The task is to find a crystal with a band gap of 5.167 eV, within 0.200 eV, among 11 crystals that contain lutetium. The band gap of each candidate is computed separately with PBEsol in ABINIT 10.8.3. Earlier calculations give the following values of volume per atom for the candidates.

| candidate | structure | volume per atom (Å³) |
|---|---|---|
| LuAlO3 | R3c | 9.98 |
| LuBi2IO4 | P4/mmm | 17.75 |
| LuTi3N4 | Pm-3m | 10.15 |
| LuB2 | P6/mmm | 10.84 |
| LuSbO3 | R-3 | 14.42 |
| LuAl2 | cubic Laves | 18.77 |
| LuAlO3 | I4/mcm | 9.75 |
| Lu2GaInO6 | P-3m1 | 13.33 |
| LuAl3O6 | R3 | 9.50 |
| LuGaO3 | R3c | 11.15 |
| LuAl3 | Cu3Au type | 17.73 |

The choice is guided by a trend seen in earlier results for crystals that contain lutetium: a larger volume per atom mostly comes with a smaller band gap.

Start with LuTi3N4. The result is 0.000 eV.

The result is below target, so a smaller volume per atom is called for. LuAlO3 (I4/mcm) has 9.75 Å³ and comes out at 3.950 eV.

This is too low, so a crystal with a smaller volume per atom is tried next: LuAl3O6, whose volume per atom is 9.50 Å³. It gives 5.030 eV.

This crystal is the one sought, and the search ends.